## Phonon-limited hole mobility at 300 K along the stress of Mg2Si (antifluorite) as a function of strain along [111] under uniaxial stress

This section records a search for the strain along [111] under uniaxial stress at which the phonon-limited hole mobility at 300 K along the stress of Mg2Si (antifluorite) equals 79.55 cm²/(V s) to within 5.00 cm²/(V s). All runs used PBEsol in Quantum ESPRESSO. For the mobility, the bands were fitted to HSE06 in VASP, and the electron–phonon couplings come from a GGA in Quantum ESPRESSO. My runs can be set up at 0, +1, +2 and +3 % and nowhere else.

A first calculation at 0 % gives 157.22 cm²/(V s).

At the extreme setting used first, the result was too high. I therefore turned to the remaining side and ran +1 %, which gives 79.07 cm²/(V s). This is within the tolerance, so I ended the search here.